At what biaxial strain in the (0001) plane does AlGaO3 (R3m) reach a strain normal to the plane of 1.92 %, within 0.10 %? To find out, I run calculations with PBE+D3(BJ) in CP2K. Runs are possible only at the following settings: -1, -0.5, +0.5 and +1 %.

Starting at -1 %, the calculation gives 2.19 %.

So far the result is too high. It is known that a crystal that is stretched in a plane usually gets thinner across it. That points to -0.5 % as the next setting, and it gives 1.60 %. Result: no suitable setting. -1 % and -0.5 % are adjacent, and the target of 1.92 % falls between their values, though neither is within the tolerance. Of the two, -1 % is closer, giving 2.19 %. Linear interpolation suggests the target would be met at about -0.77 %.